## Which biaxial strain in the (0001) plane gives GaIn3S6 (R3) the effective hole mass we want

What biaxial strain in the (0001) plane puts the effective hole mass of GaIn3S6 (R3) at 0.685 mₑ? Within 0.008 mₑ is good enough. We try settings one by one with revTPSS in VASP 6.6.1. The choices are -3, -1.5, 0 and +1.5 %. Those are the only settings we can run.

The first run is at 0 %, and it gives 0.669 mₑ.

The value is too low. To see which way it moves, we need a second run. At +1.5 % it's 0.709 mₑ. So the search ends without a match. The target is 0.685 mₑ. It sits between 0 % and +1.5 %. There is no setting between those two. The best we have is 0 %, which gives 0.669 mₑ. A linear estimate puts the target at about +0.6 %.